We sought the pressure at which the lattice parameter c of Mg2TiGeO6 (R3) reaches 13.600 Å, within 0.030 Å, using rigid-ion Morse calculations in LAMMPS 22 Jul 2025. Runs can be carried out only at 0, 5, 10, 15 and 20 GPa, with no intermediate settings.

At 5 GPa, the initial run returns 13.863 Å. So far the value is too high. It is known that pressure usually shortens the lattice parameters, and the search therefore continues with 10 GPa, for which we obtain 13.722 Å.

The linear estimate based on the last two runs is about 14.3 GPa, and the closest setting that can be used, 15 GPa, gives 13.598 Å. With this result inside the tolerance, the search stops, having taken three runs in total.